Which of 12 crystals that contain phosphorus has a minimum direct gap of 1.8 eV, within 0.1 eV? Candidates are calculated one at a time, using HSEsol in the unnamed plane-wave code. The geometries are r2SCAN-relaxed. The table below gives the known mean atomic mass of each candidate.

```
candidate	structure	mean atomic mass (u)
Ga2In4As3P3	P3m1	76
Ga3InAsP3	Amm2	61
ZnSnP2	P-4m2	62
In3As2P	P3m1	88
In5Sb2AsP2	Cm	95
Ga4SbAsP2	R3m	67
In2AsP	P3m1	84
Al3InSb2P2	R3m	63
Al3BAsP3	Pmm2	32
Al3GaAsP3	Pmm2	40
Al3InAsP3	Pmm2	45
LaMnPO	P4/nmm	60
```

Earlier results for crystals that contain phosphorus show a trend. Those with a higher mean atomic mass mostly have a smaller minimum direct gap. This guides the choice.

1. The search starts with In3As2P. The result is 0.5 eV.
2. Too low. Al3InAsP3, with a lower mean atomic mass of 45 u, comes next. It yields 2.1 eV.
3. A straight line through the last two results points to a mean atomic mass of roughly 53 u. Among those left, LaMnPO is nearest with 60 u. Its result is 1.8 eV.

This crystal fits the requirement. No further candidates are needed.